This entry records a search among 13 crystals of space group Pmn2_1 for one with a mean nearest-neighbour distance of 2.3367 Å, to within 0.0400 Å. Candidates are calculated one after another using SevenNet-0 in SevenNet 0.13.0.

As a guide, the mean atomic mass of each candidate is tabulated below.

```
candidate	mean atomic mass (u)
NbMoSiC	57.2
MnHO2	22.0
GaInAsP	72.6
WSnO5	54.6
HgSO4	49.4
TiNiSiGe	51.8
AlCuTe2	86.4
CdHgS2	94.3
Cd2SeS	84.0
PtIrSiGe	122.0
GaNi2Bi	99.0
Sn2SeS	87.1
CoCuSiGe	55.8
```

For crystals of space group Pmn2_1, previous results indicate that the mean nearest-neighbour distance is mostly larger when the mean atomic mass is higher. This is used to order the candidates.

The first calculation, for Cd2SeS, yielded 2.6013 Å. The value lies above the target. The next calculation was for GaInAsP, which has a lower mean atomic mass (72.6 u), and the result was 2.4758 Å. Drawing a straight line through the previous two results pointed to a mean atomic mass of about 60.0 u. Among those left, NbMoSiC (57.2 u) was closest. Its result was 2.2981 Å. The result matches the target of 2.3367 Å, so this is the crystal that was looked for. The search took three runs.